At which biaxial strain in the (10-10) plane does Zn2Al2O5 (P6_3/mmc) attain a band gap of 2.362 eV within 0.006 eV? I address this question with LDA in SIESTA. The structures used here had been relaxed beforehand with PBEsol, a different method. I could only run calculations at -3, -2, -1 and 0 %, so the answer is restricted to these settings.

A first calculation at 0 % results in 2.277 eV.

I began at an extreme of the setting range and obtained a value below the target. That left settings on one side only, and I continued with -2 %, which yielded 2.364 eV. This matches the target of 2.362 eV within the tolerance, so I stopped the search after two runs.